We ask at which thickness of a film with (001) faces the mean nearest-neighbour distance of LiAlO2 (P4_12_12) reaches 1.794 Å, within 0.002 Å, and answer with MACE-MPA-0 calculations in MACE. We restrict the search to 4.7, 7.8, 11 and 14.1 Å, since these are the only settings at which a run is possible.

Our first setting is 11 Å. It gives 1.786 Å.

We fall short of the target, but one point does not tell us which way to move. A second run at 14.1 Å gives 1.794 Å.

This is within the tolerance, so the search stops here.